We seek, among 10 crystals of space group R3m, a crystal with a mean nearest-neighbour distance of 2.110 Å. A deviation of 0.030 Å is accepted. Each candidate is calculated separately with PET-OMat-S, using UPET.

For every candidate, the mean atomic mass is already known. The table lists it.

| candidate | mean atomic mass (u) |
|---|---|
| SnC4 | 33.4 |
| In4BAs2P3 | 71.3 |
| Zn2CuAuGe2 | 89.4 |
| Ga4B3Sb7 | 83.1 |
| B4SbAsP2 | 37.7 |
| Cd2Pb3Se2S3 | 110.1 |
| LiGaS2 | 35.2 |
| Cs2MoBr3Cl3 | 78.6 |
| BeCd4Te4Se | 104.8 |
| Al2GaTlBAs5 | 71.3 |

We draw on earlier results for crystals of space group R3m. In these, a higher mean atomic mass usually comes with a larger mean nearest-neighbour distance. The search is guided accordingly.

The first candidate is Cs2MoBr3Cl3. Its mean nearest-neighbour distance comes out as 2.772 Å. The result lies above the target. We therefore turn to a crystal with a lower mean atomic mass: LiGaS2, at 35.2 u. Its value is 2.268 Å. The value is too high. A lower mean atomic mass is called for, so SnC4 comes next (33.4 u). The result is 1.795 Å. This search closes without a result after three runs. Its guiding rule and the values found so far point to a mean atomic mass above 33.4 u and below 35.2 u. No candidate left untried lies in that window. The best approach was 2.268 Å, for LiGaS2.